Search among 13 crystals of space group P-3m1 for a net spin moment per atom of 1.387 μB, tolerance 0.070 μB. Each candidate run separately with WC in FLEUR. Structures were relaxed beforehand with a different method, PBE.

Known from earlier runs: the density of states near the Fermi level of each candidate. See the table.

<table>
<tr><th>candidate</th><th>DOS within 0.2 eV of the Fermi level (states/eV per atom)</th></tr>
<tr><td>Fe2Ni</td><td>1.257</td></tr>
<tr><td>FeNi5</td><td>1.391</td></tr>
<tr><td>Al3Co2Ni</td><td>0.546</td></tr>
<tr><td>Co5Cu</td><td>1.065</td></tr>
<tr><td>CrFeAs2</td><td>0.649</td></tr>
<tr><td>CoCu2</td><td>0.788</td></tr>
<tr><td>TaRu3N4</td><td>0.827</td></tr>
<tr><td>Fe2Ni3</td><td>1.166</td></tr>
<tr><td>ScNiAu2O4</td><td>0.312</td></tr>
<tr><td>Cr2CN</td><td>0.894</td></tr>
<tr><td>FeCo5</td><td>1.109</td></tr>
<tr><td>FeNi3Si2</td><td>0.577</td></tr>
<tr><td>FePt5</td><td>1.258</td></tr>
</table>

We pick using a trend seen before in crystals of space group P-3m1. Those with a higher density of states near the Fermi level mostly have a larger net spin moment per atom. The trend is not assumed beyond crystals of space group P-3m1. First candidate: CrFeAs2. Net spin moment per atom: 0.627 μB. This is below the target, so a crystal with a higher density of states near the Fermi level is next: FeCo5, with 1.109 states/eV per atom. It gives 1.769 μB. Linear estimate for density of states near the Fermi level: 0.955 states/eV per atom. Cr2CN is closest among those left, with 0.894 states/eV per atom. Value 0.215 μB. Linear estimate: density of states near the Fermi level near 1.056 states/eV per atom. Nearest remaining candidate is Co5Cu, at 1.065 states/eV per atom. Got 1.352 μB. So this crystal meets the target of 1.387 μB. Search finished after four runs.